Among 9 films that contain arsenic, one with a surface energy of 0.47 J/m², within 0.02 J/m², is sought. Candidates are calculated one at a time with PBEsol in VASP. For each candidate, the mean nearest-neighbour distance from earlier calculations is as follows.

| candidate | crystal structure | film | mean nearest-neighbour distance (Å) |
|---|---|---|---|
| CoCuSbAs(11-20) | P3m1 | 5.7 Å | 2.3660 |
| In5SbAs3P(11-20) | R3m | 8.7 Å | 2.6152 |
| Ga5Sb2As2P(11-20) | R3m | 6.2 Å | 2.4578 |
| InAs(110) | zinc blende | 4.3 Å | 2.5872 |
| Fe2As(001) | P4/nmm | 11.6 Å | 2.3845 |
| AlGa3AsP3(11-20) | R3m | 3.9 Å | 2.3048 |
| Al3Ga2Sb2As3(11-20) | R3m | 6.2 Å | 2.5142 |
| Ga3AsP2(100) | Cmc2_1 | 11.6 Å | 2.3429 |
| AlGaSbAs(11-20) | R3m | 8.4 Å | 2.5035 |

For films that contain arsenic, earlier results link a larger mean nearest-neighbour distance mostly to a lower surface energy. The search uses this to choose candidates.

The search starts with Ga5Sb2As2P(11-20), whose surface energy comes out as 0.62 J/m².

Too high. Next is Al3Ga2Sb2As3(11-20), whose mean nearest-neighbour distance is larger at 2.5142 Å, giving 0.66 J/m².

Contrary to the rule of thumb, the value for Al3Ga2Sb2As3(11-20) departs from the target. Other factors than mean nearest-neighbour distance matter, and the search goes on. Since the value is too high, the search moves to a larger mean nearest-neighbour distance: In5SbAs3P(11-20) (2.6152 Å), giving 0.48 J/m².

This crystal meets the target 0.47 J/m² within the tolerance and ends the search after three runs.